## Which pressure brings the lattice parameter a of Sc4Ga3BN8 (Pm) to a set value

For Sc4Ga3BN8 (Pm), the lattice parameter a is to be brought to 5.886 Å, within 0.002 Å, by choosing the pressure. Calculations with PET-OMat-S in UPET at different settings settle the question. Here the available settings are 0, 1.5, 3 and 6 GPa, and results exist for no others.

Starting at 0 GPa, the result is 5.925 Å. We know that pressure usually shortens the lattice parameters. With the value so far too high, this tells us to continue with 3 GPa, and that run yields 5.904 Å. On a straight line through the last two points, the target lies at about 5.6 GPa. The closest setting we can use is 6 GPa, and there the result is 5.886 Å. With this result inside the tolerance, the search is finished.